## Search over thickness of a film with (110) faces for a target mean nearest-neighbour distance of SrS (rock salt)

Which thickness of a film with (110) faces gives SrS (rock salt) a mean nearest-neighbour distance of 2.90 Å, to within 0.01 Å? This is determined by calculations with r2SCAN in GPAW. Calculations are limited to 4.2, 8.5, 12.7 and 16.9 Å.

Starting at 4.2 Å gives 2.81 Å. The value from the first run, taken at a range limit, is under the target. The search continues on the one open side with 12.7 Å, which gives 2.94 Å.

Next is 8.5 Å, between 4.2 Å and 12.7 Å, whose results enclose the target. It gives 2.90 Å. This is within the tolerance, and the search ends after three runs.

For reference, the runs described so far, in the order they were made:

| thickness (Å) | mean nearest-neighbour distance (Å) |
|---|---|
| 4.2 | 2.81 |
| 12.7 | 2.94 |
| 8.5 | 2.90 |